Which of 11 crystals that contain gallium has a shear modulus of 19 GPa, within 1 GPa? The shear modulus is calculated with vdW-DF-cx in SIESTA, one candidate at a time. Earlier calculations provide the volume per atom of all candidates. They are listed here.

| candidate | volume per atom (Å³) |
|---|---|
| GaS (R-3m) | 21.969 |
| GaTlSb2 (P-4m2) | 33.613 |
| GaN (wurtzite) | 11.666 |
| Sc2GaInSe6 (R3) | 24.095 |
| GaInTe2 (P-6m2) | 32.999 |
| GaAs (zinc blende) | 23.614 |
| AlGa2As3 (I-4m2) | 23.627 |
| Ga4SbN3 (P-43m) | 15.535 |
| AlGa2Sb3 (I-4m2) | 29.700 |
| Sc2GaInS6 (R3) | 20.739 |
| Ga3InTe2Se2 (P3m1) | 28.897 |

Earlier results for crystals that contain gallium show that those with a larger volume per atom mostly have a lower shear modulus. This trend guided the choice of candidates. AlGa2As3 comes first and gives a shear modulus of 40 GPa. Too high, so the search moves to a larger volume per atom. Ga3InTe2Se2, with 28.897 Å³, gives 14 GPa. With the value too low, the next candidate is Sc2GaInSe6, with a smaller volume per atom (24.095 Å³). It yields 22 GPa. Over three runs, no crystal with the wanted volume per atom was found. The rule guiding the search, together with the results, puts this value between 24.095 Å³ and 28.897 Å³. None of the untried candidates lies in that interval. Sc2GaInSe6 came closest, at 22 GPa.